Search over biaxial strain in the (001) plane for a target strain normal to the plane in YPtSb (half-Heusler)

Using PBE in CP2K, the biaxial strain in the (001) plane is varied until the strain normal to the plane of YPtSb (half-Heusler) lies within 0.200 % of 0.773 %. The available settings were limited to -2, -1, +1 and +2 %.

A first run is made at +2 % and gives -1.562 %. The value so far is too low. Since a crystal that is stretched in a plane usually gets thinner across it, the next setting is -1 %, which gives 0.854 %.

With this value inside the tolerance, the search stops after two runs. Between the runs, an interpolation places the setting for exactly 0.773 % near -0.90 %.